## Search among crystals that contain gallium for a crystal with a specified density

We searched 10 crystals that contain gallium for a crystal whose density equals 4.8 g/cm³ to within 0.1 g/cm³, calculating one candidate at a time with LDA in CP2K. For all candidates, the mean atomic mass had been determined previously. The values are listed below.

```
candidate             mean atomic mass (u)
GaInSb2 (C222)                       107.0
Ga2In4As5P (P3m1)                     83.7
GaIn3Sb2AsP (Pm)                      95.4
ScGa5N6 (P3m1)                        39.8
GaAlN2 (Pca2_1)                       31.2
Al2Ga3InAs3N3 (P31m)                  53.7
Y3AlGa3InN8 (Pm)                      45.6
Al2GaF9 (P-3m1)                       24.6
GaAgTeS (I2_12_12_1)                  84.3
ZnAlGaSiAs4 (I-4)                     61.2
```

Earlier results for crystals that contain gallium showed that those with a higher mean atomic mass mostly had a higher density. This guided the choice of candidates. A first calculation for Ga2In4As5P yielded a density of 5.5 g/cm³. As the last result was too high, the search moved to a lower mean atomic mass and took Al2Ga3InAs3N3 (53.7 u), giving 5.4 g/cm³. The value was above the target. A crystal with a lower mean atomic mass, GaAlN2 at 31.2 u, was calculated next and yielded 4.8 g/cm³. This crystal met the requirement, and the search ended after three runs.